For Cs2TiBr3Cl3 (R3m), the question is which pressure gives a minimum direct gap of 1.713 eV, to within 0.010 eV. It is answered with TPSS calculations in Quantum ESPRESSO. Each structure had first been relaxed with PBEsol. The choice of setting is confined to 0, 1.5, 3 and 4.5 GPa.

Starting at 0 GPa gives 1.923 eV.
The search began at one end of the range, where the value came out too high. Moving to the only side left, 3 GPa gives 1.710 eV.
That meets the target of 1.713 eV within the tolerance, and the search stops after two runs.
By interpolation between the runs, the setting for exactly 1.713 eV is about 2.96 GPa.